# Finding the biaxial strain in the (001) plane that gives WMoO6 (P2_1/m) a target band gap

At which biaxial strain in the (001) plane does the band gap of WMoO6 (P2_1/m) come to 1.144 eV, within 0.040 eV? Calculations with rVV10 in the unnamed code answer the question. Runs exist only at the following settings: -2, -1, 0, +1 and +2 %.

We start at 0 % and obtain 1.354 eV. The result exceeds the target. To learn which way to move, we add a run at +2 % and get 1.721 eV. The last two runs, joined by a straight line, point to about -1.1 %. The closest available setting, -1 %, gives 1.151 eV. The target, 1.144 eV, is reached within the tolerance, and the search stops.